## Among crystals that contain selenium, a crystal with a given minimum direct gap

Among 15 crystals that contain selenium, the aim is to find one with a minimum direct gap of 3.4 eV, within 0.1 eV, by calculating the minimum direct gap with G0W0@HSE06 in VASP for one candidate after another. Before these calculations, the structures were relaxed with another method, r2SCAN.

For every candidate the mean atomic mass is already known, as listed below.

\begin{tabular}{lr}
\hline
candidate & mean atomic mass (u) \\
\hline
AlHgAsSe (R3m) & 95 \\
Pb3Te2Se (P-3m1) & 159 \\
Zn2CdSeS2 (P3m1) & 64 \\
LiGaSeS (I2\_12\_12\_1) & 47 \\
MgAl2Se4 (I-42m) & 56 \\
MgZn2SeS2 (P3m1) & 50 \\
ZnBeTeSe (Pmm2) & 70 \\
Al2TeSe4 (I4/m) & 71 \\
MgSnPbSe3 (P3m1) & 98 \\
MgZnSe2 (R3m) & 62 \\
SiSe2 (I-42d) & 62 \\
BiSbSeO2 (Cmmm) & 88 \\
AlCdAsSe (R3m) & 73 \\
ZnCd3Se4 (P3m1) & 90 \\
Zn3CdTe2Se2 (P3m1) & 90 \\
\hline
\end{tabular}

For crystals that contain selenium, earlier results indicate that the minimum direct gap is mostly smaller where the mean atomic mass is higher. The search uses this as a guide.

First comes LiGaSeS, with a minimum direct gap of 4.5 eV. Too high a result calls for a higher mean atomic mass, and Al2TeSe4, with 71 u, gives 3.1 eV. Taking a straight line through the last two results, a mean atomic mass of about 66 u should meet the target. This makes Zn2CdSeS2, at 64 u, the next choice, and it gives 2.7 eV. Against expectation, Zn2CdSeS2 led away from the target, so factors besides the mean atomic mass matter. The search continues nonetheless. With the result below the target, MgZn2SeS2 is chosen for its lower mean atomic mass of 50 u. It gives 3.5 eV. The crystal thus meets the target within the tolerance, and the search ended.